# Finding the pressure at which TaNbC2 (P-6) reaches a given lattice parameter c

In this exercise, the pressure is varied until the lattice parameter c of TaNbC2 (P-6) equals 5.9961 Å within 0.0020 Å. The values are calculated with PBE using VASP. The admissible settings for a run are 0, 2.5, 5, 7.5 and 10 GPa. No other values can be treated.

The first run, at 0 GPa, gives 6.0298 Å. We know from physics that pressure usually shortens the lattice parameters. With the present value too high, the appropriate next setting is 2.5 GPa, and the calculation there gives 6.0180 Å. Drawing a straight line through the two most recent points, we expect the target at roughly 7.1 GPa. The closest setting we can use is 7.5 GPa. It gives 6.0027 Å. A linear estimate from the last two results places the target near 9.7 GPa. We therefore run at 10 GPa, the nearest setting available, and obtain 5.9953 Å. The result is within the tolerance, so the target of 5.9961 Å is met and no further runs are needed.